This section finds the share of S replaced by Se that gives HgS (Pnma) an effective hole mass of 0.57 mₑ. The tolerance is 0.01 mₑ. rev-vdW-DF2 calculations in VASP are used. Calculations can be done at 0, 25, 75 and 100 % only.

The search begins at 75 %, which gives 0.61 mₑ.

This is too high. One run does not show which way to go, so a second run is made at 100 %. It gives 0.58 mₑ.

This lies within the tolerance. The search stops here, after two runs.